# A search among crystals of four elements for a wanted effective electron mass

The task is to find, among 12 crystals of four elements, one whose effective electron mass equals 0.24 mₑ within 0.02 mₑ. Calculations with rVV10 in Quantum ESPRESSO are done one candidate at a time.

Each candidate's band gap is available from earlier calculations. These values appear in the table that follows.

```
candidate,band gap (eV)
PbAs2Te2O2 (R-3m),0.5
CaCdC2O6 (R-3),3.3
BaCaTi2O6 (P4/mmm),1.8
CdPbPF (P4/nmm),0.6
Sc2Ge2Se3S2 (P-3m1),0.9
WMoTe2Se2 (P-6m2),0.6
GeSnBi4Te8 (C2/m),0.4
Al4TeSeS2 (P3m1),0.7
Al2B2P3N (P-6m2),0.9
InB2PN2 (Cm),0.5
MgZn2Sn3O6 (P3m1),0.7
SnBiSbS4 (R3m),0.4
```

Earlier results for crystals of four elements show a pattern. Those with a larger band gap mostly have a larger effective electron mass. This guides the choice of candidates.

The starting candidate is Al4TeSeS2. The value obtained is 0.64 mₑ. Too high. We move to a smaller band gap and select GeSnBi4Te8, with 0.4 eV. There the value is 0.12 mₑ. This is too low. The next candidate should have a larger band gap. We take CdPbPF, with a band gap of 0.6 eV. It gives 0.25 mₑ. This is the crystal we were looking for.